### Finding a crystal with the wanted minimum direct gap among crystals of three elements

We have 12 crystals of three elements and want the one whose minimum direct gap is 2.66 eV, give or take 0.08 eV. Using r2SCAN+D4 in VASP 6.6.1, we compute the minimum direct gap candidate by candidate. The table lists the volume per atom of each candidate, as known from earlier calculations.

| candidate | structure | volume per atom (Å³) |
|---|---|---|
| LiBiO3 | R-3 | 12.2 |
| Zn2TeSe | P-4m2 | 25.3 |
| GaIn3Te4 | P3m1 | 34.8 |
| GaInAs2 | P-4m2 | 25.2 |
| InAlN2 | Pmn2_1 | 12.6 |
| Ga4Se3S | P3m1 | 23.8 |
| CdH2O2 | P3m1 | 10.3 |
| Sb2Te2Se | R-3m | 31.1 |
| Cd2HgTe3 | P3m1 | 34.9 |
| KMgSb | P4/nmm | 31.6 |
| CdH2O2 | P-3m1 | 9.8 |
| Ga2PN | P-4m2 | 15.2 |

The choice is guided by earlier results for crystals of three elements, in which those with a larger volume per atom mostly have a smaller minimum direct gap.

The first candidate, InAlN2, comes out at 1.52 eV. Too low, so we move to a smaller volume per atom and try CdH2O2 (P-3m1) (9.8 Å³), which gives 2.63 eV. Close enough to 2.66 eV. This crystal is the one we were after.